The objective is to find, among 13 crystals that contain cobalt, a crystal whose heat capacity at 300 K is 21.39 J/(K·mol of atoms) within 0.08 J/(K·mol of atoms). Each candidate is calculated separately with PET-OMAD-S in UPET.

The following table summarises the volume per atom of the candidates, taken from earlier calculations.

\begin{tabular}{lr}
\hline
candidate & volume per atom (Å³) \\
\hline
AlCo (CsCl type) & 11.2 \\
CaCo2Ge2 (I4/mmm) & 15.6 \\
Co3PtSi4 (R3) & 11.4 \\
NbCo2Rh (P4/mmm) & 12.5 \\
Al4CoRu3 (Im-3m) & 12.7 \\
Al3CoNiRu (P4mm) & 12.1 \\
NbCoSb (half-Heusler) & 17.1 \\
Al4CoOs3 (Im-3m) & 13.0 \\
CoSbS (P2\_13) & 15.9 \\
ZrCoAs (half-Heusler) & 16.1 \\
LuCo3B2 (P6/mmm) & 10.2 \\
LaCo2Si2 (I4/mmm) & 15.5 \\
Al3Co (P4/mmm) & 13.8 \\
\hline
\end{tabular}

The selection relies on a trend seen in earlier results for crystals that contain cobalt: those with a larger volume per atom mostly have a higher heat capacity at 300 K.

A first calculation, for Al4CoOs3, gives 22.34 J/(K·mol of atoms).

To lower the result, the next crystal has a smaller volume per atom: LuCo3B2, at 10.2 Å³. Its calculation gives 21.11 J/(K·mol of atoms).

A linear estimate from the last two results places the target near a volume per atom of 10.8 Å³. The closest remaining candidate is AlCo, at 11.2 Å³. Its result is 21.73 J/(K·mol of atoms).

After three runs, no untried candidate lies within the expected range of volume per atom, which runs from 10.2 Å³ to 11.2 Å³. The nearest value recorded was 21.11 J/(K·mol of atoms), for LuCo3B2. The search therefore ends here without a result.